**AlBPN (P3m1): search over share of Al replaced by Ga for a target band gap**

The question was at which share of Al replaced by Ga the band gap of AlBPN (P3m1) came to 2.122 eV, within 0.040 eV. This was answered by HSE06@PBE calculations in GPAW 26.7.0. Structures used here came from an earlier relaxation with PBE. Settings available for the runs: 0, 33.3, 66.7 and 100 %. Nothing in between could be run.

First run at 100 %: 1.253 eV. The first run had used a setting at one end of the range, and its result was too low. Only settings on one side were left, so 33.3 % came next. It gave 1.821 eV. The last step went the right way but not far enough, so the next run was at 0 %, further on. It gave 2.123 eV. This result was close enough to the target of 2.122 eV, within the tolerance, and the search was finished.

The full list of runs, in order of execution, is given below.

| share replaced (%) | band gap (eV) |
|---|---|
| 100 | 1.253 |
| 33.3 | 1.821 |
| 0 | 2.123 |